At what biaxial strain in the (110) plane does the density of MnFeNi9Pt (P4mm) reach 10.07 g/cm³, within 0.02 g/cm³? We answer this with calculations using SevenNet-0 in SevenNet. Only the following settings are available for runs: -2, -1, 0, +1 and +2 %.

The run at 0 % comes first and gives 10.11 g/cm³. The value so far is too high. Since stretching a crystal usually lowers its density, the next setting should be +1 %. The run at +1 % gives 10.01 g/cm³. Between 0 % and +1 %, which are adjacent settings, the result crosses the target of 10.07 g/cm³. Neither of them is within the tolerance, however. Of the two, 0 % comes closest with 10.11 g/cm³. Drawing a straight line between the two results, we would expect the target at about +0.4 %.